### Biaxial strain in the (001) plane as a control on the density of K2SiF6 (Fm-3m)

For K2SiF6 (Fm-3m), the question is which biaxial strain in the (001) plane yields a density of 2.488 g/cm³ within 0.004 g/cm³. Calculations with PBE, carried out in the unnamed code, provide the answer. It should be kept in mind that the calculations were restricted to 0, +1, +2 and +3 %.

The search opens with a run at 0 %, which gives 2.574 g/cm³.

The current value is too high, and the physics offers a clear guide here: stretching a crystal usually lowers its density. Following this, the search turns to +2 %, where the value is 2.516 g/cm³.

From a linear estimate based on the last two runs, the target should lie near +3.0 %. A run at the nearest available setting, +3 %, gives 2.487 g/cm³.

With the result now inside the tolerance, the search ends. It required three runs in all.

The table below lists every run described above, in the order in which it was carried out.

| strain (%) | density (g/cm³) |
|---|---|
| 0 | 2.574 |
| 2 | 2.516 |
| 3 | 2.487 |